### Exercise: finding a target band gap among crystals of space group I-42d

The task is to find, among 13 crystals of space group I-42d, one with a band gap of 2.85 eV within 0.10 eV. Candidates are calculated one after another using HSE03 in VASP. Each crystal structure was first relaxed with PBEsol, and the calculations were then performed on the relaxed structures. The following table gives the known mean atomic mass for each candidate.

```
candidate  mean atomic mass (u)
SiS2                       30.7
SiO2                       20.0
AlAgS2                     49.7
ZnSnSb2                   106.9
AlCuSe2                    62.1
GaAlAs2                    61.6
TiS2                       37.3
ZnSiAs2                    60.8
AlAgSe2                    73.2
ZnGeAs2                    72.0
GaInAs2                    83.6
AlCuS2                     38.7
SiSe2                      62.0
```

To guide the choice, we rely on earlier results for crystals of space group I-42d: where the mean atomic mass is higher, the band gap is mostly smaller.

1. The first candidate is ZnSiAs2, whose band gap comes out at 1.61 eV.
2. The value lies below the target, and the next choice is therefore AlAgS2, with a lower mean atomic mass of 49.7 u. Its result is 2.88 eV.

That matches the target of 2.85 eV within the tolerance, and the search is complete after two runs.